**The biaxial strain in the (0001) plane required for a chosen density in ZrTiN2 (P-6m2)**

In this exercise, the biaxial strain in the (0001) plane is varied until the density of ZrTiN2 (P-6m2) equals 6.659 g/cm³ within 0.020 g/cm³. The values are calculated with LDA using GPAW 26.7.0. Calculations are available only at the following settings: -1.5, -0.75, 0, +0.75 and +1.5 %.

The first run, at 0 %, gives 6.737 g/cm³. As the value found so far is too high and stretching a crystal usually lowers its density, the search continues with +1.5 %. The result at this setting is 6.581 g/cm³.

A straight line through the last two runs reaches the target at about +0.75 %. The nearest available setting is +0.75 %, which gives 6.659 g/cm³. This lies within the tolerance of the target, and the search ends here after three runs.

For reference, the table below lists every run described above, in the order in which it was made.

| strain (%) | density (g/cm³) |
|---|---|
| 0 | 6.737 |
| 1.5 | 6.581 |
| 0.75 | 6.659 |